Screening crystals with the zinc-blende structure for a target band gap

Which of 14 crystals with the zinc-blende structure has a band gap of 2.3 eV, to within 0.1 eV? We calculate the band gap with G0W0@PBE in VASP, one candidate at a time. Before these calculations, the structures were relaxed with a different method, r2SCAN.

The following table gives the mean atomic mass of all candidates, known before the search begins.

\begin{tabular}{lr}
\hline
candidate & mean atomic mass (u) \\
\hline
ZrC & 51.62 \\
TiGe & 60.25 \\
CdSe & 95.69 \\
CuBr & 71.72 \\
BP & 20.89 \\
RuSi & 64.58 \\
LiF & 12.97 \\
MgTe & 75.95 \\
HfN & 96.25 \\
SiSn & 73.40 \\
CdS & 72.23 \\
GaN & 41.87 \\
GeC & 42.32 \\
HfGe & 125.56 \\
\hline
\end{tabular}

We let earlier results for crystals with the zinc-blende structure guide the choice. In those, a higher mean atomic mass mostly came with a smaller band gap.

1. We begin with GaN, for which the calculation gives 2.9 eV.
2. Since we are above the target, we choose a crystal with a higher mean atomic mass. ZrC, at 51.62 u, gives 0.5 eV.
3. A straight line through the last two results puts the target at a mean atomic mass of about 44.31 u. Among the crystals left, GeC comes nearest, with 42.32 u, and it gives 2.3 eV.

This crystal meets the requirement, which completes the search.